Finding the pressure that gives Zr2Fe2AsI (R3m) the wanted mean nearest-neighbour distance

This memo tracks a search on Zr2Fe2AsI (R3m). The pressure is varied until the mean nearest-neighbour distance is 2.5088 Å within 0.0020 Å. All runs use PBEsol in CP2K. Runs are possible at 0, 2.5, 5 and 10 GPa only.

Run 1 at 10 GPa gives 2.4663 Å. The value so far is too low. Since pressure usually brings the atoms closer together, the next setting is 2.5 GPa. It gives 2.4970 Å.

By a straight line through the last two results, the target lies at about −0.4 GPa. Closest setting: 0 GPa. It gives 2.5088 Å. This falls within the tolerance, and the search is done.